Using FLEUR MaX-R8.1 with LDA (VWN), I went through 14 crystals that contain tungsten one at a time to find one with a density of states near the Fermi level of 0.775 states/eV per atom, within 0.020 states/eV per atom. The crystal structures were relaxed with r2SCAN beforehand. Known mean atomic mass for all candidates:

\begin{tabular}{lrr}
\hline
candidate & structure & mean atomic mass (u) \\
\hline
VWSiC & Pmm2 & 69 \\
Al4W5 & P-3m1 & 114 \\
TaAgW3 & Cm & 168 \\
WSi2 & I4/mmm & 80 \\
Nb2WCN2 & I4mm & 68 \\
TaW3 & Ama2 & 183 \\
NbW2CN2 & Amm2 & 83 \\
PtIrWMo & Pmm2 & 167 \\
Hf2NbWC4 & C2/m & 85 \\
WN & wurtzite & 99 \\
WSb2 & I4/mcm & 142 \\
TiTa2W & Heusler & 148 \\
ReW3 & P4/mmm & 184 \\
W2C & P-31m & 127 \\
\hline
\end{tabular}

For crystals that contain tungsten, previous results show the density of states near the Fermi level is mostly higher where the mean atomic mass is higher. We use this to pick the next candidate.

I started with Hf2NbWC4, which gives a density of states near the Fermi level of 0.325 states/eV per atom. The result is below the target, so the next candidate should have a higher mean atomic mass. TiTa2W has 148 u and comes out at 1.475 states/eV per atom. The last two results, joined by a straight line, point to a mean atomic mass of about 110 u. Among the candidates left, Al4W5 is nearest, with 114 u, and gives 0.785 states/eV per atom. So Al4W5 it is, with 0.785 states/eV per atom, close enough to 0.775 states/eV per atom. That took three runs.